**Tuning the static permittivity of Mg5ZnO6 (P2/m) by strain along [001] under uniaxial stress**

This section determines the strain along [001] under uniaxial stress at which the static permittivity of Mg5ZnO6 (P2/m) reaches 12.4, within 0.1, using PBE calculations in VASP. Runs can be carried out at -3.6, -2.4, -1.2 and 0 %, and at no other setting.

A first calculation at 0 % yields 12.7.

The value from the first run, made at the end of the available range, is too high. The search accordingly moves to the settings that remain on one side, beginning with −2.4 %, which gives 12.0.

A straight line through the last two runs reaches the target at about −1.0 %. The nearest available setting is −1.2 %, which gives 12.4.

This value lies within the tolerance of the target, so the search stops here.

The table below collects the runs described above in chronological order.

<table>
<tr><th>strain (%)</th><th>static relative permittivity</th></tr>
<tr><td>0</td><td>12.7</td></tr>
<tr><td>−2.4</td><td>12.0</td></tr>
<tr><td>−1.2</td><td>12.4</td></tr>
</table>